Locating a wanted ionisation energy among films that contain sulfur

This entry identifies which of 16 films that contain sulfur has an ionisation energy of 5.1 eV, within 0.1 eV. It calculates the ionisation energy for one candidate at a time with HSE06 in VASP. A separate method, r2SCAN, supplies the relaxed crystal structures used here.

The following table gives the band gap of each candidate from earlier calculations.

```
candidate	crystal structure	film	band gap (eV)
Ga2GeS(110)	I-42d	4.0 Å	2.083
Pb3Se2S(001)	Immm	19.2 Å	0.779
PbS(001)	rock salt	14.9 Å	1.366
MgZn2CdS4(010)	Cm	7.8 Å	3.642
Cu2S(001)	P4_32_12	5.2 Å	2.243
SnPbTeS(100)	Pmmn	8.7 Å	0.978
TlS(100)	I4/mcm	11.5 Å	1.814
Zr2HfS6(11-20)	P-3m1	4.7 Å	1.175
Pb2TeS(11-20)	R-3m	4.4 Å	2.086
CdPb4Te4S(11-20)	R3m	8.8 Å	1.610
InCdSbS(11-20)	R3m	6.6 Å	1.760
CdS(10-10)	wurtzite	10.7 Å	2.456
TiSnS4(110)	Imma	10.0 Å	1.731
CuAgS(010)	Cmcm	13.4 Å	1.259
Zn5TeS4(100)	I-4m2	7.8 Å	2.413
MnZnS2(11-20)	P3m1	3.8 Å	3.121
```

The search relies on a trend from earlier results for films that contain sulfur: where the band gap is larger, the ionisation energy is mostly higher as well.

The first candidate is PbS(001). Its ionisation energy is 4.6 eV.

Since the value lies below the target, the search picks TlS(100), whose band gap of 1.814 eV is larger. It gives 6.2 eV.

By a linear estimate, the target corresponds to a band gap of about 1.506 eV. Of the candidates left, CdPb4Te4S(11-20) with 1.610 eV comes closest and returns 5.2 eV.

This crystal is the one the search looks for, so the search stops here.